Problem: at which biaxial strain in its plane does the electron affinity of PtS2 (single layer) reach 4.63 eV, within 0.01 eV? We answer this with PBE calculations in Quantum ESPRESSO. Calculations are available only at the following settings: 0, +1, +2 and +4 %.

A first calculation at 0 % returns 4.59 eV.

Our first choice was an extreme setting, and it produced a value that is too low. Only one side of the range is left to search. Running +1 % gives 4.63 eV.

This is within the tolerance, so the search ends.